### Search among mercury-doped crystals for a wanted substitution energy

Calculations with PET-OMat-S+D3(BJ) in UPET were run one candidate at a time to find which of 12 mercury-doped crystals had a substitution energy of 2.189 eV, within 0.200 eV. We started from the distance to the site's neighbours of the candidates, which earlier calculations had already provided, as given below.

```
candidate    crystal structure                      defect  mean distance to neighbours (Å)
GaIn3Se3S                 P3m1  Hg-doped, cell of 32 atoms                           2.7062
Ga3InTe2Se2               P3m1  Hg-doped, cell of 32 atoms                           2.6943
Li2AlInSe4                 I-4  Hg-doped, cell of 32 atoms                           2.6478
Al6GaP7                     Cm  Hg-doped, cell of 42 atoms                           2.5171
YScInN3                   P3m1  Hg-doped, cell of 24 atoms                           2.4490
GaInSe2                  P-6m2  Hg-doped, cell of 32 atoms                           2.7024
GaIn3Se4                  P3m1  Hg-doped, cell of 32 atoms                           2.7261
RbAu                 CsCl type  Hg-doped, cell of 32 atoms                           3.6632
Ga4TeSe2S                 P3m1  Hg-doped, cell of 32 atoms                           2.6405
GaInO3                      Cm  Hg-doped, cell of 30 atoms                           2.2269
YAlN2                     R-3m  Hg-doped, cell of 28 atoms                           2.4200
Ga2SeS                   P-6m2  Hg-doped, cell of 32 atoms                           2.6260
```

For mercury-doped crystals, earlier results had shown that the distance to the site's neighbours and the substitution energy mostly moved in opposite directions, with a larger distance to the site's neighbours giving a lower substitution energy. We relied on this when choosing.

1. The calculation for the first candidate, Hg-doped Ga2SeS, gave 1.512 eV.
2. Since the value was too low, the next candidate had a smaller distance to the site's neighbours. This was Hg-doped Al6GaP7, with a distance to the site's neighbours of 2.5171 Å, and it gave 2.108 eV.

This crystal met the requirement, and no further candidates were checked.